There are 9 crystals that contain gallium to choose from. The target is a maximum zone-centre phonon frequency without LO shift of 739 cm⁻¹, with a tolerance of 20 cm⁻¹. The candidates are calculated one after another with PET-MAD-S 1.6 in UPET.

Earlier calculations give the mean nearest-neighbour distance for every candidate. We collect them in the following table.

```
candidate           mean nearest-neighbour distance (Å)
AlGa2SbP2 (I-4m2)                                2.4333
GaIn3Sb2As2 (Cm)                                 2.6008
GaIn6As7 (R3m)                                   2.5993
GaIn2SbAs2 (I-4m2)                               2.6052
GaIn2Sb3 (Imm2)                                  2.7161
Ga2InB3N6 (P3m1)                                 1.6950
AlGaIn2N4 (P2_1)                                 1.9626
Ga2BSb2As (I-4m2)                                2.4711
Ga5SbAs4 (Cm)                                    2.4723
```

Among crystals that contain gallium, a larger mean nearest-neighbour distance mostly goes with a lower maximum zone-centre phonon frequency without LO shift. This is known from earlier results. It helps us choose the next candidate.

The search begins with Ga2InB3N6. Its maximum zone-centre phonon frequency without LO shift is 1241 cm⁻¹.

The value lies above the target. A crystal with a larger mean nearest-neighbour distance is therefore next. This is Ga2BSb2As, at 2.4711 Å. The result is 386 cm⁻¹.

Since the value is too low, the search moves to a smaller mean nearest-neighbour distance. The next candidate is AlGaIn2N4, with 1.9626 Å. It gives 715 cm⁻¹.

After three runs, no matching crystal was found. The search rule and the earlier results set the expected mean nearest-neighbour distance between 1.6950 Å and 1.9626 Å. However, no untried candidate has a mean nearest-neighbour distance in this interval. The nearest result belongs to AlGaIn2N4, with a value of 715 cm⁻¹.